Goal: find the share of Sb replaced by Bi that gives SbAs (C2/m) a mean nearest-neighbour distance of 2.676 Å, to within 0.002 Å. Method: PBE in the unnamed code. Runs are possible only at 0, 16.7, 66.7, 83.3 and 100 %.

We start at 16.7 %. The result is 2.682 Å.

Too high. With one point the direction is unclear. A second run at 0 % gives 2.675 Å.

This meets the target of 2.676 Å. The search took two runs.

Between the runs, an interpolation puts exactly 2.676 Å at about 2.4 %.